Among 10 crystals of space group Cmcm that contain boron, one with a density within 0.400 g/cm³ of 5.767 g/cm³ is sought. Calculations with PET-OMAD-S in UPET are run for one candidate at a time. For each candidate, the table gives the mean atomic mass, which is known beforehand.

| candidate | mean atomic mass (u) |
|---|---|
| ScZrBC2 | 34 |
| Re3B | 142 |
| NiB | 35 |
| TaB | 96 |
| MoB | 53 |
| HfB | 95 |
| ReB | 99 |
| AlMoB | 45 |
| WB | 97 |
| VB | 31 |

Among crystals of space group Cmcm that contain boron, a higher mean atomic mass has mostly gone with a higher density in earlier results, and the search uses this as a guide.

The search begins with ReB, which gives 16.413 g/cm³.

Since the value is above the target, a candidate with a lower mean atomic mass is chosen: VB, at 31 u. Its result is 5.786 g/cm³.

This crystal is the one that was looked for, found after two runs.